### Determination of the biaxial strain in the (100) plane that sets the in-plane stress of Sr2HfRuO6 (I4/m)

Target: an in-plane stress of -2.6 GPa for Sr2HfRuO6 (I4/m), within 0.5 GPa. Variable: biaxial strain in the (100) plane. Method: SevenNet-0 in SevenNet. For this search, runs are limited to -2, -1, +1 and +2 %.

Run 1 is made at +2 %. Result: 4.8 GPa. The current value is too high. Since more stretching needs more tensile stress, the next run moves to +1 %, which gives 2.5 GPa. A straight line through the last two runs reaches the target at about -1.2 %. The nearest available setting is -1 %, which gives -2.7 GPa. With this result inside the tolerance of the target, the search is complete.

The table below lists all runs described above in the order in which they were carried out.

| strain (%) | in-plane stress (GPa) |
|---|---|
| 2 | 4.8 |
| 1 | 2.5 |
| -1 | -2.7 |